A band gap of 2.34 eV, within 0.09 eV, was sought among 12 crystals that contain iodine by calculating one candidate at a time with r2SCAN in the unnamed code.

The candidates are listed below together with their known mean atomic mass.

```
candidate                  mean atomic mass (u)
CsGeI3 (R3m)                              117.2
CdI2 (P3m1)                               122.1
LaI3 (Cmcm)                               129.9
Tl4HgI6 (P4/mnc)                          161.8
Na2IF (R-3m)                               48.0
PbI2 (R-3m)                               153.7
GeI4 (Pa-3)                               116.0
NaCaI3 (cubic perovskite)                  88.8
KI (I4/mmm)                                83.0
Tl2I (antifluorite)                       178.6
HgI2 (P4_2/nmc)                           151.5
H3C5I2N (Fmm2)                             30.1
```

In the search, use was made of the tendency, seen in earlier results for crystals that contain iodine, of a higher mean atomic mass to go mostly with a smaller band gap. The first candidate is HgI2, whose band gap was calculated as 1.72 eV. Too low a result led to the choice of a crystal with a lower mean atomic mass, namely LaI3 (129.9 u), which yielded 2.35 eV. This crystal is thus the one that was looked for, and no further candidates were calculated.